**Search for the biaxial strain in the (100) plane at which BPO4 (I-4) reaches a given mean nearest-neighbour distance**

The search looks for the biaxial strain in the (100) plane that brings the mean nearest-neighbour distance of BPO4 (I-4) to 1.484 Å within 0.001 Å, using optB88-vdW calculations in CP2K. Calculations can be run at -1.5, 0, +1.5 and +3 % and at no other settings.

The search starts at 0 % with a result of 1.489 Å. The value is too high, and stretching a crystal usually moves its atoms apart. The next setting is therefore -1.5 %, with a result of 1.485 Å. With this result inside the tolerance, the search for 1.484 Å is complete.